I want to find, among 11 crystals of three elements, one with a minimum direct gap of 0.734 eV, within 0.100 eV. I compute the candidates one after another with r2SCAN in VASP. For the structures, I used those obtained earlier by relaxation with r2SCAN+D3(BJ). The mean atomic mass is already known for each candidate:

<table>
<tr><th>candidate</th><th>structure</th><th>mean atomic mass (u)</th></tr>
<tr><td>GaCuCl4</td><td>P2/m</td><td>45.84</td></tr>
<tr><td>GaIn2Se3</td><td>P1</td><td>89.38</td></tr>
<tr><td>AlB3N4</td><td>Pmm2</td><td>14.43</td></tr>
<tr><td>Bi2Te2S</td><td>R-3m</td><td>141.04</td></tr>
<tr><td>In6Se5S</td><td>Cm</td><td>92.99</td></tr>
<tr><td>Hf3SeS5</td><td>R3</td><td>86.08</td></tr>
<tr><td>CSO</td><td>R3m</td><td>20.02</td></tr>
<tr><td>Bi2Te2Se</td><td>R3m</td><td>150.43</td></tr>
<tr><td>TeCO</td><td>R3m</td><td>51.87</td></tr>
<tr><td>Hf2TiS6</td><td>P-3m1</td><td>66.36</td></tr>
<tr><td>GaB3N4</td><td>C2/m</td><td>19.77</td></tr>
</table>

I guide the choice by a trend seen in earlier results for crystals of three elements: those with a higher mean atomic mass mostly have a smaller minimum direct gap. For the first candidate, GaCuCl4, the result is 1.037 eV. The value is above the target. I move to Hf2TiS6, whose mean atomic mass is higher (66.36 u), and obtain 0.742 eV. This crystal is the one I was looking for, so the search ends here.